Among 10 crystals of three elements, a crystal with an effective electron mass of 0.42 mₑ, within 0.02 mₑ, is sought. Each candidate is calculated in turn with LAK using VASP.

The minimum direct gap of each candidate is known from earlier calculations and is listed below.

```
candidate  structure  minimum direct gap (eV)
SrBe2N2       I4/mcm                     2.62
ZrPb2O4       I4/mmm                     2.43
BaMgTe4       P2_1/c                     1.64
AlIn3N4         R-3m                     1.48
Hf3SiO8         Immm                     3.43
SiGeO4           I-4                     5.41
K3SbS4         I-43m                     2.92
GeSnO4       P-42_1m                     1.90
In5As4P        I-4m2                     0.44
NaSbO3           R-3                     3.88
```

In earlier results for crystals of three elements, the effective electron mass is mostly larger when the minimum direct gap is larger. This relation is used to select the next candidate.

The calculation for AlIn3N4, chosen first, gives an effective electron mass of 0.14 mₑ.

Too low. Moving to a larger minimum direct gap, the next candidate is K3SbS4 (2.92 eV), with a result of 0.60 mₑ.

The linear estimate from the last two results is a minimum direct gap of about 2.36 eV. ZrPb2O4, with 2.43 eV, is the nearest remaining candidate. Its result is 0.43 mₑ.

The result agrees with the target of 0.42 mₑ within the tolerance. The search ends with this crystal.